What pressure puts the mean nearest-neighbour distance of Ir (fcc) at 2.7327 Å? Within 0.0010 Å is good enough. We try settings one by one with PBE in SIESTA. We can't pick any setting we like. We can run at 0, 2.5, 5 and 10 GPa, and only there.

We start at 0 GPa. That gives 2.7395 Å. So far the value is too high. We know that pressure usually brings the atoms closer together. So the next setting is 5 GPa. It gives 2.7267 Å. The straight line through the last two results reaches the target near 2.7 GPa. So next is 2.5 GPa, the closest we have. That gives 2.7326 Å. That is inside the tolerance. We end the search after three runs.